### Mean nearest-neighbour distance of TiNb4VN6 (Pmm2) versus pressure: search for a target value

We search for the pressure that brings the mean nearest-neighbour distance of TiNb4VN6 (Pmm2) to 2.120 Å, within 0.001 Å, using PBEsol calculations in Quantum ESPRESSO 7.5. Calculations are available only at 0, 4, 8 and 12 GPa.

At 0 GPa, the first run yields 2.128 Å.
The value so far is too high. Since pressure usually brings the atoms closer together, the next setting is 4 GPa, which gives 2.120 Å.
With the target of 2.120 Å met within tolerance, no further run is needed. The search took two runs.